The question was which of 14 films with (001) faces that contain oxygen has an electron affinity of 4.507 eV, to within 0.100 eV. I calculated the electron affinity for one candidate at a time with PBE0@PBE in GPAW. I should mention that the crystal structures were relaxed beforehand with PBE, not with the method used here.

The candidates' band gaps, from calculations done earlier, are set out in this table:

```
candidate,crystal structure,film,band gap (eV)
NbInO4(001),P2/c,7.8 Å,5.029
NaLuO2(001),I4_1/amd,10.1 Å,5.160
KClO4(001),Pnma,11.2 Å,8.186
HfSnO4(001),P2_1/c,5.4 Å,4.788
GeO2(001),Pbcn,7.3 Å,4.545
SrMoO4(001),I4_1/a,12.2 Å,6.207
LaNbO4(001),I4_1/a,8.8 Å,6.668
YNbO4(001),P2/c,8.0 Å,6.260
ZrO2(001),P2_1/c,10.6 Å,6.578
Ge3SO5(001),–,"11 Å, S at the surface",3.543
AlPO4(001),P2_1,4.5 Å,8.155
ZnP2O6(001),C2/c,7.1 Å,4.629
SiO2(001),P4_12_12,5.3 Å,6.018
MgHf2O5(001),Cmcm,15.7 Å,5.934
```

Earlier results for films with (001) faces that contain oxygen show that those with a larger band gap mostly have a smaller electron affinity, and I used that to guide the choice.

1. LaNbO4(001) was calculated first and gave an electron affinity of 1.821 eV.
2. Too low, so I moved to a crystal with a smaller band gap, namely Ge3SO5(001) (3.543 eV), which gave 4.645 eV.
3. Being above the target, this pointed towards a larger band gap, so I took ZnP2O6(001) next, with a band gap of 4.629 eV, and got 3.965 eV.
4. That is too low, so the next candidate had a smaller band gap: GeO2(001), at 4.545 eV. It gave 4.559 eV.

This crystal fits the target, so no further candidates needed checking.